The strain along [100] under uniaxial stress that brings LuScTa2O8 (Cm) to the wanted volume per atom

You want to know what strain along [100] under uniaxial stress brings the volume per atom of LuScTa2O8 (Cm) to 14.11 Å³, give or take 0.01 Å³. I find out with PET-MAD-S 1.6 in UPET 0.3.1. I can run the calculations at -3, -2, -1 and 0 % and at no other settings.

At 0 %, the first run comes out at 14.17 Å³. So far the value comes out too high. I choose −1 % next because stretching a crystal usually gives it more volume, and it gives 14.11 Å³. That result is close enough to 14.11 Å³, and the search ends after two runs.